Adjusting biaxial strain in the (001) plane to reach a target volume per atom in Zr4TiN5 (C2/m)

For Zr4TiN5 (C2/m), the biaxial strain in the (001) plane is sought at which the volume per atom equals 11.43 Å³ to within 0.04 Å³. The volume per atom is calculated with PBE using Quantum ESPRESSO. Calculations could be carried out only at the following settings: -1.5, 0, +1.5 and +3 %.

At 0 %, the result was 11.66 Å³. It is known that stretching a crystal usually gives it more volume. As the present value is too high, the search moved to -1.5 %, which gave 11.42 Å³.

The run at -1.5 % gives 11.42 Å³, which satisfies the target. This concludes the search, which required two runs. Interpolation between the runs places exactly 11.43 Å³ near -1.44 %.